Search over strain along [001] under uniaxial stress for a chosen volume per atom of GaP (zinc blende)

The aim was to find the strain along [001] under uniaxial stress at which the volume per atom of GaP (zinc blende) reached 20.40 Å³, within 0.03 Å³. Calculations with PBEsol in Quantum ESPRESSO 7.5 were used. Runs were possible only at 0, +1.5, +3 and +4.5 %.

At 0 %, the first run gave 20.08 Å³. The last value came out too low. As stretching a crystal usually gives it more volume, the appropriate side was clear, and +1.5 % produced 20.19 Å³. A linear estimate from the last two runs put the target near +4.4 %. The run at +4.5 %, the closest setting available, gave 20.45 Å³. Results at +1.5 % and +4.5 % lay above and below the target, so +3 % was chosen next, giving 20.32 Å³. No available setting satisfied the tolerance. The two neighbouring runs, +3 % and +4.5 %, enclosed 20.40 Å³ between them. The nearer result belonged to +4.5 % (20.45 Å³), and linear interpolation indicated about +3.9 %.